We sought the biaxial strain in the (010) plane at which the mean nearest-neighbour distance of AlAgO2 (Pna2_1) reaches 1.896 Å, within 0.001 Å, using PBEsol calculations in VASP 6.6.1. Runs can be carried out only at -2.4, -1.2, 0, +1.2 and +2.4 %, with no intermediate settings.

The search starts at +1.2 % with a result of 1.902 Å.

With the current value too high, the choice of the next setting follows from the fact that stretching a crystal usually moves its atoms apart. Accordingly, 0 % is calculated next and yields 1.898 Å.

The value approaches the target but does not yet reach it. Going further, to -2.4 %, gives 1.894 Å.

The linear estimate based on the last two runs is about -1.2 %, and the closest setting that can be used, -1.2 %, gives 1.896 Å.

The result lies close enough to 1.896 Å to fall within the tolerance, and no further runs are needed.